For ZrPtSnSe6 (R3), which biaxial strain in the (0001) plane gives an in-plane stress of -0.83 GPa? Within 0.10 GPa is close enough. Calculations with rev-vdW-DF2 in VASP will tell. The available settings are -1.6, -0.8, +0.8 and +1.6 %. No others can be run.

A first calculation at +1.6 % gives 1.42 GPa.

The result so far is too high. Physics gives a guide here: more stretching needs more tensile stress. Following it, we choose -0.8 % and obtain -0.76 GPa.

That lies within the tolerance. The search is complete after two runs.